Adjusting the strain along the line at right angles to a shortest lattice vector under uniaxial stress to obtain a given mean nearest-neighbour distance in GeSnTeSeS2 (single layer)

This section describes how I searched for the strain along the line at right angles to a shortest lattice vector under uniaxial stress at which the mean nearest-neighbour distance of GeSnTeSeS2 (single layer) equals 2.5966 Å within 0.0006 Å, with calculations at the PBE level in CP2K 2026.2. Only 0, +1, +2 and +3 % can be used as settings.

I started at 0 %, which gives 2.5916 Å. The value so far is too low. Since stretching a crystal usually moves its atoms apart, I moved to +1 %, which gave 2.5947 Å. A straight line through the last two runs reaches the target at about +1.6 %. The nearest available setting is +2 %, which gives 2.5979 Å. Since the target of 2.5966 Å lies between the results of the adjacent settings +1 % and +2 %, and neither is within the tolerance, the search stops here without a match. I take +2 % as the closest setting (2.5979 Å). A linear estimate puts the target at about +1.6 %.